We look for the biaxial strain in the (0001) plane that gives CuS (P6_3mc) a strain normal to the plane of -2.49 %, within 0.30 %. Each run is an r2SCAN calculation in the unnamed code. The available settings are -2.4, -1.2, +1.2 and +2.4 %. No other values can be used.

At +1.2 %, the first run gives -1.20 %.

The value so far is too high. Since a crystal that is stretched in a plane usually gets thinner across it, we move to +2.4 %. It gives -2.40 %. This lies within the tolerance. The search took two runs.